# Control of density in LuScAl2O6 (Pmma) by pressure

For LuScAl2O6 (Pmma), the pressure is sought at which the density equals 6.43 g/cm³ to within 0.01 g/cm³. Each run uses PET-OMAD-S in UPET. Calculations are available only at 0, 2, 4 and 6 GPa.

The search begins at 0 GPa, with a result of 6.30 g/cm³. It is known that pressure raises the density. With the value so far too low, the search moves to 4 GPa, which yields 6.43 g/cm³. This run is within the tolerance, and the search concludes after two runs.